We sought, among 11 crystals that contain tin, a crystal with a maximum zone-centre phonon frequency without LO shift of 652.4 cm⁻¹ to within 30.0 cm⁻¹. Candidates were calculated one after another with SevenNet-0 using SevenNet. As a starting point, the table below lists the mean nearest-neighbour distance of each candidate as obtained in earlier calculations.

| candidate | mean nearest-neighbour distance (Å) |
|---|---|
| Ti2SnO6 (C222) | 1.8349 |
| Si3SnO8 (Fmm2) | 1.6413 |
| Si2GeSnO8 (C2) | 1.6726 |
| CdSnO3 (R3c) | 2.1144 |
| GeSn (zinc blende) | 2.6910 |
| SiGe2SnO8 (Pmmm) | 1.8814 |
| In2GeSnO7 (Cm) | 1.9083 |
| Zn3Pt10Sn3 (Amm2) | 2.6877 |
| ZrSnPb2O6 (P4mm) | 2.1705 |
| CoNiSn2 (Pmma) | 2.5857 |
| MnAu2Sn (Heusler) | 2.9154 |

Earlier results establish a tendency within crystals that contain tin: those with a larger mean nearest-neighbour distance mostly have a lower maximum zone-centre phonon frequency without LO shift. The candidates were chosen with this in mind.

The calculation for Si2GeSnO8, taken first, gives 1049.7 cm⁻¹. As the result exceeds the target, we turned to a crystal with a larger mean nearest-neighbour distance, namely CdSnO3 (2.1144 Å), which yields 644.7 cm⁻¹. This crystal thus satisfies the target of 652.4 cm⁻¹ within the tolerance and is the one sought.